Pressure needed for a chosen lattice parameter a in W3MoSi8 (C2/m)

The aim here is to find the pressure at which W3MoSi8 (C2/m) has a lattice parameter a of 12.34 Å, give or take 0.01 Å. Each run uses PBEsol in VASP. The available settings are limited to 0, 2.5, 5 and 10 GPa.

First up is 10 GPa, giving 12.22 Å. 2.5 GPa comes next, because the value is too low and pressure usually shortens the lattice parameters. This run gives 12.34 Å. Close enough to 12.34 Å, so no further runs are needed.